The task is to find the biaxial strain in the (001) plane at which BaSrZr2O6 (P4/mmm) has a density of 5.641 g/cm³. A deviation of 0.010 g/cm³ is allowed. Each run is a calculation with rigid-ion Morse, done in LAMMPS. Calculations are available only at 0, +1, +2 and +3 %.

The first setting is 0 %. The value there is 5.734 g/cm³. The value so far is too high. We know that stretching a crystal usually lowers its density. So the next setting is +2 %, on the side this points to. It gives 5.553 g/cm³. Draw a straight line through the last two results. It meets the target near +1.0 %. We run at +1 %, the closest setting. The result is 5.643 g/cm³. That is within the tolerance, and no further run is needed.